Which of 12 crystals that contain barium has an effective hole mass of 0.996 mₑ, within 0.060 mₑ? We calculate the effective hole mass candidate by candidate with PBEsol in VASP. The following table gives the band gap of the candidates, as obtained in earlier calculations.

```
candidate	structure	band gap (eV)
BaTa2O6	Pbam	2.86
BaH2	Pnma	2.53
BaSrMgO3	Imm2	1.41
Ba2BrClF2	P4mm	4.93
BaSr3Sb2O	I4mm	0.68
BaCl2	P-62m	4.39
Ba2Zr6BCl17	I4/m	1.06
Ba3SeS2	P-3m1	1.91
BaHfIn2O6	P4/mmm	0.95
BaSe3	P-42_1m	0.94
Ba3ZrHfO7	I4mm	3.21
BaCaMg4Sb4	P2/m	0.68
```

Earlier results for crystals that contain barium show that those with a larger band gap mostly have a larger effective hole mass. This guides the choice of the next candidate.

For BaSr3Sb2O, the first candidate, we obtain an effective hole mass of 0.216 mₑ.

Since the result is too low, we go to a larger band gap: BaTa2O6, at 2.86 eV, gives 1.732 mₑ.

The last two results define a line that meets the target at a band gap of roughly 1.80 eV. We choose Ba3SeS2, with 1.91 eV, and get 0.541 mₑ.

A straight line through the two latest results points to a band gap near 2.27 eV. Of the candidates left, BaH2 (2.53 eV) fits best. It gives 1.024 mₑ.

With 1.024 mₑ, BaH2 reaches the target of 0.996 mₑ. We stop after four runs.